### Adjusting the biaxial strain in the (001) plane until NiPdSiGe (Pmn2_1) has the required mean nearest-neighbour distance

The question is which biaxial strain in the (001) plane gives NiPdSiGe (Pmn2_1) a mean nearest-neighbour distance of 2.3710 Å, to within 0.0006 Å. I answered it with PBEsol calculations in VASP 6.6.1. Runs are only available at -0.8, 0, +0.8 and +1.6 %.

A first run at 0 % gives 2.3626 Å.

So far the result is too low. Because stretching a crystal usually moves its atoms apart, the setting moves to +0.8 %, which gives 2.3666 Å.

The last two runs, joined by a straight line, put the target near +1.68 %. The closest available, +1.6 %, gives 2.3708 Å.

That is close enough, so the search stops after three runs.